Goal: find which of 12 crystals that contain cadmium has a shear modulus of 30.04 GPa, within 2.00 GPa. We calculate the shear modulus one candidate at a time with MACE-MPA-0 in MACE.

The mean nearest-neighbour distances of the candidates come from earlier calculations and are listed below.

\begin{tabular}{lrr}
\hline
candidate & structure & mean nearest-neighbour distance (Å) \\
\hline
MgCd & P4/mmm & 3.0816 \\
ZnCd2HgSe4 & Pm & 2.5989 \\
Cd2SiSnO6 & Fm-3m & 1.9928 \\
Eu3LuCd2Hg2 & P-4m2 & 3.3032 \\
CdHgTeSe & I-4m2 & 2.7620 \\
MgTi2CdO6 & R3 & 1.9210 \\
CdSnAs2 & P-4m2 & 2.6769 \\
CdCoO2 & P4/mmm & 2.2930 \\
Mn4CdO8 & C2/m & 2.0031 \\
MgSc2Al2CdO8 & Pm & 1.9576 \\
MnCdO2 & R3m & 2.1109 \\
HfCdCu2O4 & C2/m & 1.9271 \\
\hline
\end{tabular}

Within crystals that contain cadmium, earlier results show that a larger mean nearest-neighbour distance mostly means a lower shear modulus. The search relies on this rule for these crystals only.

1. First candidate: MnCdO2. Its shear modulus comes out at 17.56 GPa.
2. Since the value is too low, we try MgTi2CdO6, which has a smaller mean nearest-neighbour distance (1.9210 Å). Result: 57.13 GPa.
3. A straight line through the last two results puts the target at a mean nearest-neighbour distance of about 2.0510 Å. Of the candidates left, Mn4CdO8 comes nearest (2.0031 Å) and gives 28.97 GPa.

That matches 30.04 GPa, and the search ends with this crystal after three runs.